# Matching a required transverse speed of sound within crystals of space group Fm-3m

I want to find which of the 8 crystals of space group Fm-3m reaches a transverse speed of sound of 2.93 km/s, within 0.06 km/s. To answer this I calculate one candidate at a time with GFN1-xTB in tblite 0.8.0. Earlier calculations give the volume per atom for each candidate, as follows.

| candidate | volume per atom (Å³) |
|---|---|
| Rh7Sn | 14.0 |
| TiIr7 | 15.0 |
| TiRh7 | 14.2 |
| Ir7W | 15.3 |
| Ir7Sb | 14.2 |
| Rh7W | 14.4 |
| AlPd7 | 15.4 |
| Pt7Sn | 16.6 |

Earlier results for crystals of space group Fm-3m show that those with a larger volume per atom mostly have a lower transverse speed of sound. This relation guides the choice among the candidates. The first calculation, for Ir7Sb, gives a transverse speed of sound of 2.47 km/s. That is too low, so the next candidate should have a smaller volume per atom. I chose Rh7Sn, whose volume per atom is 14.0 Å³. It gives 2.89 km/s. This is the crystal I was looking for, so the search ends here.